# Share of Na replaced by Li needed for a given volume per atom in Na (bcc)

Na (bcc): the share of Na replaced by Li that gives a volume per atom of 30.8 Å³ within 0.8 Å³ is sought. Each run uses AM05 in VASP 6.6.1. Only 0, 37.5, 87.5 and 100 % are open for calculation.

The starting run, at 100 %, yields 20.9 Å³. Starting at an end of the range gave a value that was too low. That leaves settings on one side only. The next run uses 87.5 % and gives 22.8 Å³. The last two runs put the target at about 35 % on a straight line. The closest setting, 37.5 %, gives 30.5 Å³. This is within tolerance of the target, so the search ends.